# A crystal with a chosen surface energy among films with (100) faces

One candidate at a time, PET-OMAD-S+D3(BJ) calculations in UPET give the surface energy of 9 films with (100) faces, until one reaches 0.75 J/m² within 0.08 J/m². The table lists the mean nearest-neighbour distance of every candidate, taken from earlier calculations.

<table>
<tr><th>candidate</th><th>crystal structure</th><th>film</th><th>mean nearest-neighbour distance (Å)</th></tr>
<tr><td>Sc3Ga2N5(100)</td><td>C2/m</td><td>4.5 Å</td><td>1.9697</td></tr>
<tr><td>Sr2MgWO6(100)</td><td>I4/m</td><td>11.1 Å</td><td>1.9972</td></tr>
<tr><td>In3SbAsP(100)</td><td>Imm2</td><td>8.9 Å</td><td>2.6029</td></tr>
<tr><td>Sc2GeTe2Se2(100)</td><td>Imm2</td><td>8.4 Å</td><td>2.6446</td></tr>
<tr><td>ZnCdF4(100)</td><td>Cmmm</td><td>13.9 Å</td><td>2.0434</td></tr>
<tr><td>Zn3Hg2Te5(100)</td><td>I-4m2</td><td>6.6 Å</td><td>2.6375</td></tr>
<tr><td>SnSiO4(100)</td><td>Pmn2_1</td><td>4.4 Å</td><td>1.7387</td></tr>
<tr><td>Al5AsP4(100)</td><td>I-4</td><td>13.2 Å</td><td>2.3389</td></tr>
<tr><td>GaAlN2(100)</td><td>Pmn2_1</td><td>9.5 Å</td><td>1.8564</td></tr>
</table>

Among films with (100) faces, a larger mean nearest-neighbour distance has mostly gone with a lower surface energy in earlier results, and the search uses this.

First comes GaAlN2(100), whose surface energy is 2.54 J/m². Since the value exceeds the target, In3SbAsP(100) follows, with a larger mean nearest-neighbour distance of 2.6029 Å. It yields 0.74 J/m². Its value matches the target of 0.75 J/m² within the tolerance, so this is the crystal the search looked for.